Among 8 crystals of space group R-3m that contain fluorine, find one with an elastic constant C12 of 41 GPa to within 1 GPa. Each candidate needs its own PBEsol calculation in GPAW.

Each candidate's mean nearest-neighbour distance is already known from earlier work. Here they are.

```
candidate  mean nearest-neighbour distance (Å)
BaTiF6                                    1.99
BaSiF6                                    1.85
BaCdF4                                    2.38
BaCaF4                                    2.41
KLuF4                                     2.26
NaAgF2                                    2.33
BaGeF6                                    1.94
SrPbF4                                    2.51
```

Earlier results for crystals of space group R-3m that contain fluorine show a pattern. Those with a larger mean nearest-neighbour distance mostly have a higher elastic constant C12. This guides our choice.

We begin with SrPbF4. It gives 55 GPa.

The result is above the target. We move to KLuF4, with a smaller mean nearest-neighbour distance of 2.26 Å. Its result is 52 GPa.

This is above the target. Next comes BaTiF6, whose mean nearest-neighbour distance is smaller: 1.99 Å. It gives 43 GPa.

Drawing a straight line through the last two results suggests a mean nearest-neighbour distance of about 1.93 Å. Next is BaGeF6, which comes nearest with 1.94 Å. It returns 41 GPa.

That matches 41 GPa. The search ends after four runs.